The aim is to find the pressure at which the lattice parameter a of GaN (wurtzite) reaches 3.195 Å, within 0.002 Å. This is determined by calculations with MACE-MPA-0 in MACE 0.3.16. Runs can be carried out at 0, 1.5, 3, 4.5 and 6 GPa only.

At 0 GPa, the starting point, the calculation returns 3.205 Å. At this stage the result is too high. It is known that pressure usually shortens the lattice parameters. The search therefore moves to 3 GPa, where the calculated value is 3.185 Å. The straight line through the two latest results crosses the target at about 1.5 GPa. Accordingly, the next run is made at 1.5 GPa, the closest available setting. It gives 3.195 Å. This value agrees with the target of 3.195 Å within the tolerance, so no further run is required.